### Picking a crystal with a set formation energy from crystals that contain copper

Among 11 crystals that contain copper, which one reaches a formation energy of −0.8213 eV/atom, within 0.0700 eV/atom? Candidates are calculated one by one with LDA in CP2K.

Earlier calculations give the mean nearest-neighbour distance of every candidate, listed below.

| candidate | structure | mean nearest-neighbour distance (Å) |
|---|---|---|
| LaNiCu4 | Cmmm | 2.5193 |
| GaCuO2 | Pna2_1 | 1.8805 |
| NiCu4AgBi2 | Pm | 2.5092 |
| AlGaCuAgTe4 | I-4 | 2.5785 |
| Al4Cu | Ccce | 2.4249 |
| ZrCdCu2Te4 | Aem2 | 2.5825 |
| ZnCu3O4 | Pmmm | 2.0674 |
| ZnCu3O4 | P4mm | 1.9306 |
| KYCu2O4 | Amm2 | 1.9677 |
| Al2GaCu3O6 | C2/m | 1.8631 |
| Cu2HgGeTe4 | I-42m | 2.5785 |

Going by earlier results for crystals that contain copper, those with a larger mean nearest-neighbour distance mostly have a higher formation energy. This guides which one to try.

Starting with GaCuO2, the result is −1.3652 eV/atom. With the last result too low, ZnCu3O4 (Pmmm) follows (mean nearest-neighbour distance 2.0674 Å, which is larger), and it gives −0.8472 eV/atom. It falls within the tolerance, so the crystal has been found.